This experiment searches 12 films that contain tellurium for a work function of 3.914 eV, with a tolerance of 0.040 eV. The work function of each candidate is obtained separately with PBE in GPAW. Values of mean nearest-neighbour distance from earlier calculations are given for all candidates in the table below.

\begin{tabular}{lrrr}
\hline
candidate & crystal structure & film & mean nearest-neighbour distance (Å) \\
\hline
InTe(001) & rock salt & 9.4 Å & 3.1115 \\
MnCrTe2(110) & P4/mmm & 11.5 Å & 2.8054 \\
CoNiTe4(10-10) & P-3m1 & 13.3 Å & 2.5143 \\
TiSnTe4(110) & Imma & 5.7 Å & 2.7194 \\
RuTeSe(100) & Pmn2\_1 & 5.9 Å & 2.4608 \\
Fe2TeSe(11-20) & P-6m2 & 6.0 Å & 2.3496 \\
PtTe2(10-10) & – & 10 Å, Te at the surface & 2.6714 \\
NiPdTe4(010) & C2/m & 8.0 Å & 2.5640 \\
CrFeTe2(010) & Imm2 & 11.4 Å & 2.6123 \\
YTe(11-20) & NiAs type & 8.5 Å & 3.0223 \\
CrTe(11-20) & NiAs type & 4.1 Å & 2.7441 \\
PtTe(11-20) & R-3m & 4.0 Å & 2.4948 \\
\hline
\end{tabular}

Earlier work on films that contain tellurium shows that a larger mean nearest-neighbour distance is mostly found together with a smaller work function, and this is used to direct the search.

1. The first candidate is Fe2TeSe(11-20), and its work function comes out at 4.974 eV.
2. The result exceeds the target. The next candidate therefore has a larger mean nearest-neighbour distance: MnCrTe2(110) (2.8054 Å), which gives 4.154 eV.
3. On a linear estimate the target corresponds to a mean nearest-neighbour distance of about 2.9388 Å. Among those left, YTe(11-20) lies closest with 3.0223 Å. Its result is 3.154 eV.

Search concluded without a match. On the results so far and the selection rule, the sought crystal should have a mean nearest-neighbour distance between 2.8054 Å and 3.0223 Å, yet none of the remaining candidates falls within that interval. The closest value obtained was that of MnCrTe2(110), at 4.154 eV.